The aim is to find, among 12 crystals of space group C2/m, a crystal whose minimum direct gap is 0.7 eV to within 0.1 eV. Candidates were calculated one after another using revTPSS in VASP. Before these calculations, all structures were relaxed with PBEsol.

For every candidate, the mean atomic mass is known beforehand and given below.

```
candidate  mean atomic mass (u)
Sc2Ti2Se7                  67.1
ScInN2                     46.9
Sc2Ti2O7                   27.1
YInN2                      57.9
Sc2Ti2S7                   37.3
GaInS3                     56.1
HfSi3O8                    32.6
Ca3PbO4                    48.9
GeSn3O8                    46.4
YSc2In3N6                  50.6
TaAlO4                     45.3
Lu2AlGaO6                  54.3
```

Among crystals of space group C2/m, a higher mean atomic mass has in earlier results mostly gone together with a smaller minimum direct gap, and the search makes use of this.

The search begins with Ca3PbO4, which gives 2.6 eV. The next candidate is Sc2Ti2Se7, selected for its higher mean atomic mass of 67.1 u, since the previous value was too high. Its result is 0.3 eV. As the result falls short of the target, the search moves to a lower mean atomic mass. The next candidate, YInN2 (57.9 u), yields 0.6 eV. This crystal meets the target within the tolerance and is the one sought.